## Finding the strain along [111] under uniaxial stress that gives a target volume per atom for TaC (rock salt)

Question: at what strain along [111] under uniaxial stress does the volume per atom of TaC (rock salt) reach 10.937 Å³, within 0.007 Å³? I answered this with PBE calculations in CP2K. There are no runs outside -3, -2, -1 and 0 %, so intermediate settings cannot be checked.

At 0 % the result is 11.086 Å³. The value so far is too high. Since stretching a crystal usually gives it more volume, the next setting to try is -2 %, which gives 10.988 Å³. A straight-line estimate through the last two runs gives about -3.0 %. Running the nearest setting, -3 %, yields 10.938 Å³. The target was 10.937 Å³, and this result is within the tolerance, which ends the search.

For reference, here are the runs in the sequence they were done.

```
strain (%)  volume per atom (Å³)
0                         11.086
-2                        10.988
-3                        10.938
```